So we have 14 crystals of four elements to pick from. Target minimum direct gap: 3.966 eV, tolerance 0.200 eV. Calculations are HSE06 in the unnamed plane-wave code, one crystal at a time. We didn't relax the structures in this step. They'd been relaxed with LDA before.

The table lists the mean atomic mass for each candidate. We have those numbers already.

```
candidate           mean atomic mass (u)
In2CdSiO6 (I4/m)                   46.61
AlGa4In3As8 (R3m)                  78.11
Ga2In3As2P3 (Imm2)                 72.67
Cs2CdPbBr6 (Pmm2)                 106.49
KLaZr2O6 (I-42m)                   45.64
AlInCdO4 (R3m)                     45.46
TiSnSO2 (Pmm2)                     46.13
LaScAl2O6 (P4/mmm)                 33.38
LaAl2BiO6 (P4/mmm)                 49.78
YInCdO4 (R3m)                      54.30
SrTiSeO2 (Pmm2)                    49.29
LaLuAl2O6 (P4/mmm)                 46.38
MgZn3Sn2Se6 (P31m)                 77.64
ScAl2BiO6 (P4/mmm)                 40.39
```

Earlier results on crystals of four elements tell us something. Mean atomic masses and minimum direct gaps mostly move in opposite directions there. A higher mean atomic mass points to a smaller minimum direct gap. That guides the search. The first run is AlInCdO4, and it gives 2.746 eV. That's below the target. We go for a lower mean atomic mass: LaScAl2O6, with 33.38 u. Result: 4.127 eV. Good. This is the crystal we wanted.